Using the unnamed code with PBE, we looked for the biaxial strain in the (001) plane at which Ga5InP6 (Cm) attains a minimum direct gap of 0.96 eV, accepting results within 0.02 eV. Runs are available at -1.5, 0, +1.5 and +3 % and at no other settings.

Our first calculation was done at 0 %. It yields 1.11 eV. Since the result is too high and one run alone does not show the direction, a second run followed at +3 %. It yields 0.74 eV. A straight line through the last two runs reaches the target at about +1.2 %. The nearest available setting is +1.5 %, which gives 0.96 eV. That result lies within the tolerance, and no further runs were needed. The search took three runs in total.